The aim was to find which of 11 films with (010) faces had an ionisation energy of 4.78 eV, within 0.20 eV. The ionisation energy was calculated for one candidate at a time with PBEsol in Quantum ESPRESSO 7.5.

Each candidate's band gap, known from previous calculations, is shown in the table below.

```
candidate        crystal structure              film  band gap (eV)
Al3Ga2P5(010)                   Cm             3.9 Å          2.008
ZrHfO4(010)                 P2_1/c             4.8 Å          4.357
GaIn3N4(010)                    Cm             5.2 Å          0.480
HfGeO4(010)                 P2_1/m             3.9 Å          4.491
CaLiN(010)                    Pnma             5.4 Å          0.594
Y2ScAlN4(010)                 C2/m             8.1 Å          0.622
Ga3InAs2P2(010)                 Cm             4.0 Å          1.632
Mg4ZnO5(010)                  Immm             6.3 Å          2.710
GaBSO2(010)                   Ima2             9.0 Å          1.115
SiGe(010)                     Ama2  11.1 Å, H-capped          0.993
Na2MnCl4(010)                 Pbam             5.9 Å          1.876
```

Previous results for films with (010) faces indicated that the ionisation energy mostly rose with the band gap, those with a larger band gap having a higher ionisation energy. The search followed this. The calculation for HfGeO4(010), taken first, gave 7.66 eV. The result was too high. Next came Ga3InAs2P2(010), with a smaller band gap of 1.632 eV, which gave 5.35 eV. By a straight line through the last two points, the target lay at a band gap of about 0.927 eV. Among the remaining candidates SiGe(010) was nearest (0.993 eV) and gave 4.75 eV. This was the crystal that was sought, and the search stopped after three runs.